The target is a density of 7.687 g/cm³ for WS2 (R3m), with a tolerance of 0.020 g/cm³. The setting varied is the biaxial strain in the (10-10) plane. Each run uses SevenNet-l3i5+D3(BJ) in SevenNet. Calculations are available only at -2, -1, 0, +1 and +2 %.

The first run is at -1 %. It gives 8.043 g/cm³. A result that is too high calls for a change of setting. The change is chosen because stretching a crystal usually lowers its density. 0 % is taken next. It yields 7.926 g/cm³. A linear estimate gives about +2.0 %. The run is made at +2 %, as close as the settings allow. The result is 7.696 g/cm³. The tolerance is met. The search took three runs in total.